### Setting the lattice parameter a of TaNO (P2_1/c) by way of the share of N replaced by P

The question is at what share of N replaced by P the lattice parameter a of TaNO (P2_1/c) equals 4.990 Å, give or take 0.005 Å. Each run is an HSE06 calculation in the unnamed plane-wave code. The available settings are 0, 4.17, 6.25 and 12.5 %, and no others.

Run one is at 6.25 % and yields 5.003 Å. That is too high. One run alone does not tell which way to go, so the next is at 0 %. It gives 4.966 Å. The last two runs, joined by a straight line, point to about 4.1 %. So the next run is at 4.17 %, the nearest setting available, and it gives 4.990 Å. Close enough to the target of 4.990 Å. The search ends after three runs.